Screening crystals of space group R3 for a target shear modulus

Goal: find a crystal among 9 crystals of space group R3 with a shear modulus of 111.93 GPa ± 3.00 GPa. Each candidate gets its own PBE run in the unnamed code. Here is the formation energy for each candidate, taken from earlier calculations.

```
candidate,formation energy (eV/atom)
ScGa3O6,-2.200
Mg2HfSiO6,-2.851
ScIn3O6,-2.008
Mg2SiGeO6,-2.386
Al3GaO6,-2.679
LaGaIn2O6,-2.027
Zn2SiSnO6,-1.759
ScAl3O6,-3.071
Ge3Sn3As8,0.145
```

Earlier results for crystals of space group R3 show that those with a higher formation energy mostly have a lower shear modulus. That guides which candidate to try.

Candidate 1 is ScIn3O6, with a shear modulus of 63.06 GPa. The result is below the target, so the next candidate should have a lower formation energy. ScAl3O6 has −3.071 eV/atom and comes out at 113.78 GPa. That is the one. Finished after two runs.